At which biaxial strain in the (100) plane does the density of AlGa3Sb2As2 (Pmm2) reach 4.914 g/cm³, within 0.010 g/cm³? Calculations with r2SCAN in VASP 6.6.1 are used to answer this. Calculations are available at 0, +1, +2 and +3 % and at no other settings.

At 0 %, the starting point, the result is 5.063 g/cm³.

With the current result too high, the next step follows from the fact that stretching a crystal usually lowers its density. That step is +1 %, and its value is 4.989 g/cm³.

The linear estimate from the last two runs is about +2.0 %, and the nearest available setting, +2 %, yields 4.914 g/cm³.

With this result inside the tolerance, the search stops here, having taken three runs.